BaAlGeH (P3m1): finding the pressure that gives a chosen minimum optical phonon frequency

For BaAlGeH (P3m1), the minimum optical phonon frequency depends on the pressure. Runs with PET-MAD-S 1.6 in UPET are used to find where it equals 137.38 cm⁻¹, within 1.00 cm⁻¹. The settings open to calculation are 0, 2, 4 and 8 GPa.

A first calculation at 4 GPa gives 125.92 cm⁻¹.

The first result is too low. A second run at 2 GPa is needed to see the trend, and it gives 118.73 cm⁻¹.

By a linear estimate, the target lies at about 7.2 GPa. The closest setting we can use is 8 GPa, which gives 137.25 cm⁻¹.

This lies within the tolerance. The search ends here.